Here we go through 14 crystals of four elements, calculating the bulk modulus of one at a time with MACE-MPA-0+D3(BJ) in MACE, until one reaches 145.65 GPa within 5.00 GPa. The formation energy of each candidate is known from previous calculations and is given in the table.

```
candidate	structure	formation energy (eV/atom)
HfPtSnS6	Cm	-0.863
Ba3Hf2SnO9	P-3m1	-3.249
AlGa5SbAs5	P2	-0.290
Zn3BeCd4Se8	Pm	-0.603
Sb4Te2SeS3	Pm	-0.246
SiGe3C2O4	C2	-1.008
Ti2AlCuO6	R3	-2.733
BiSbTeSe2	R3m	-0.291
SrCaOsH6	F-43m	-0.675
In5Sb2AsP2	R3m	-0.083
Hf2AsBrO2	P2_1	-2.262
MnBi2Te2Se2	R-3m	-0.315
Ga2In2SbAs3	Pm	-0.186
Ba3ZrSn2O9	Cmmm	-2.802
```

Earlier results for crystals of four elements show that those with a higher formation energy mostly have a lower bulk modulus. This guides the choice of candidates.

First we calculate HfPtSnS6 and obtain 46.96 GPa. Since the value is too low, we move to Ba3ZrSn2O9, which has a lower formation energy (−2.802 eV/atom). The result is 142.56 GPa. This crystal is the one we were looking for.